# Locating the biaxial strain in the (001) plane that sets the volume per atom of FeS (P4/nmm)

We searched for the biaxial strain in the (001) plane at which the volume per atom of FeS (P4/nmm) equals 15.66 Å³ to within 0.01 Å³. All runs used PBE+D3(BJ) as implemented in GPAW 26.7.0. The calculations are limited to -0.8, 0, +0.8 and +1.6 %.

We started at −0.8 % and obtained 15.46 Å³. So far the result is too low. It is known that stretching a crystal usually gives it more volume. The search therefore moves to 0 %. There the value is 15.58 Å³. From the last two runs, a linear estimate puts the target at about +0.53 %. The run at the nearest setting, +0.8 %, yielded 15.66 Å³. The run at +0.8 % gave 15.66 Å³, which meets the target of 15.66 Å³. The search took three runs.